Calculations with CP2K 2026.2 at the PBEsol level were carried out candidate by candidate to find which of 10 crystals that contain nitrogen has a density of 6.37 g/cm³ within 0.10 g/cm³. The mean atomic mass of each candidate, which was already known, is listed in the following table.

| candidate | mean atomic mass (u) |
|---|---|
| ScAl2GaN4 (Cm) | 28.1 |
| Sr3BiN (Pm-3m) | 97.2 |
| Ge2SiN4 (Pm) | 32.8 |
| Ba2H3NO6 (P-62m) | 32.3 |
| Sn3N4 (I-43d) | 58.9 |
| CsCSN (Pnma) | 47.7 |
| La3GeN3O2 (Fmm2) | 62.6 |
| TiVCN (R3m) | 31.2 |
| CrN (rock salt) | 33.0 |
| HfNb2V2N5 (R3m) | 53.6 |

The choice among the candidates is guided by earlier results for crystals that contain nitrogen, in which a higher mean atomic mass mostly came with a higher density.

A first calculation for ScAl2GaN4 gives 3.98 g/cm³. The value lies below the target, and the next candidate, Sn3N4, has a higher mean atomic mass of 58.9 u. It yields 6.42 g/cm³. The search therefore ends with this crystal, which is the one that was sought.